Using mBJ in VASP 6.6.1, we will calculate the effective hole mass of 15 crystals of space group Imm2 one by one until we find one at 2.25 mₑ, allowing a deviation of 0.07 mₑ. For the geometry, the structures were taken as relaxed earlier with PBEsol. Earlier calculations give the minimum direct gap of each candidate, listed in the table below.

| candidate | minimum direct gap (eV) |
|---|---|
| Si2SnPbO8 | 2.468 |
| CdHg2S3 | 1.245 |
| CsInP2S6 | 1.927 |
| AlIn2AsP2 | 1.971 |
| YScGaN3 | 2.531 |
| Mg2CdSnO4 | 2.809 |
| ZrHfTi2O8 | 3.469 |
| TiSnPb2O6 | 2.966 |
| Al2GaAs3 | 2.314 |
| YScAl2O6 | 5.018 |
| Si2GeSn3N8 | 1.910 |
| In2BAsP2 | 1.324 |
| HfTiPb2O6 | 3.448 |
| Al2GaSb3 | 1.628 |
| YScAlN3 | 2.025 |

What do earlier results for crystals of space group Imm2 tell us? Mostly, a larger minimum direct gap goes together with a larger effective hole mass, and we will let this guide the choice. The first candidate is Si2GeSn3N8, and its effective hole mass comes out as 0.94 mₑ. That falls short, so the next candidate is ZrHfTi2O8, with a larger minimum direct gap of 3.469 eV. Its result is 2.27 mₑ. That value is close enough to the target of 2.25 mₑ, and this crystal is the one the search was after. It took two runs.